Search over 10 bismuth-doped crystals for a change in volume per atom of 0.46 %, to within 0.09 %. Calculations: HSE06 in the unnamed plane-wave code, one crystal at a time. Previously calculated distance to the site's neighbours per candidate:

| candidate | crystal structure | defect | mean distance to neighbours (Å) |
|---|---|---|---|
| Zn2Sn2Sb3As | C2 | Bi-doped, cell of 32 atoms | 2.820 |
| CdSnO3 | Pnma | Bi-doped, cell of 40 atoms | 2.167 |
| Sn2PbTeSe2 | P2_1 | Bi-doped, cell of 24 atoms | 3.189 |
| Pb7Se2S5 | P-1 | Bi-doped, cell of 28 atoms | 2.895 |
| Si2Ge9C | P3m1 | Bi-doped, cell of 36 atoms | 2.685 |
| CaSnO3 | R-3 | Bi-doped, cell of 40 atoms | 2.225 |
| Ag3AsS4 | Pmn2_1 | Bi-doped, cell of 32 atoms | 2.463 |
| TaAs | I4_1md | Bi-doped, cell of 36 atoms | 2.741 |
| NiSi2 | fluorite | Bi-doped, cell of 48 atoms | 2.727 |
| Cu2GeSe3 | Imm2 | Bi-doped, cell of 30 atoms | 2.628 |

In earlier results for bismuth-doped crystals, a smaller change in volume per atom was mostly found together with a larger distance to the site's neighbours. This steers the choice.

The first crystal calculated is Bi-doped Cu2GeSe3, giving 2.06 %. Going to a larger distance to the site's neighbours because the value is too high: Bi-doped Zn2Sn2Sb3As, distance to the site's neighbours 2.820 Å, result 0.43 %. This crystal meets the target of 0.46 %. Search ended after two runs.